Screening cadmium-doped crystals for a target substitution energy

Candidates from 9 cadmium-doped crystals are calculated one by one with PBE+D3(BJ) in GPAW until one has a substitution energy of 0.316 eV within 0.020 eV. The table lists the distance to the site's neighbours of each candidate from previous calculations.

| candidate | crystal structure | defect | mean distance to neighbours (Å) |
|---|---|---|---|
| GaInTe2 | P-6m2 | Cd-doped, cell of 32 atoms | 2.785 |
| GaIn3Se2S2 | P3m1 | Cd-doped, −3% biaxial strain in the (0001) plane, cell of 32 atoms | 2.628 |
| GaSe | P-6m2 | Cd-doped, cell of 32 atoms | 2.588 |
| Ga3InSe4 | P3m1 | Cd-doped, cell of 48 atoms | 2.607 |
| Ga3Te2Se | C2/m | Cd-doped, cell of 36 atoms | 2.714 |
| InS | P6_3/mmc | Cd-doped, cell of 32 atoms | 2.586 |
| GaS | P6_3/mmc | Cd-doped, −2.25% biaxial strain in the (0001) plane, cell of 32 atoms | 2.491 |
| GaInSeS | R3m | Cd-doped, cell of 28 atoms | 2.612 |
| Ga2SeS | P3m1 | Cd-doped, cell of 32 atoms | 2.518 |

Previous results for cadmium-doped crystals link a larger distance to the site's neighbours mostly to a lower substitution energy, and the choice is based on this.

1. The search begins with Cd-doped Ga2SeS, with a substitution energy of 1.078 eV.
2. Being too high, the result calls for a larger distance to the site's neighbours. Cd-doped Ga3Te2Se, with 2.714 Å, gives 0.704 eV.
3. Since the result is too high, we turn to a larger distance to the site's neighbours and take Cd-doped GaInTe2 (2.785 Å). It gives 0.324 eV.

The search therefore ends here, with this crystal as the one sought.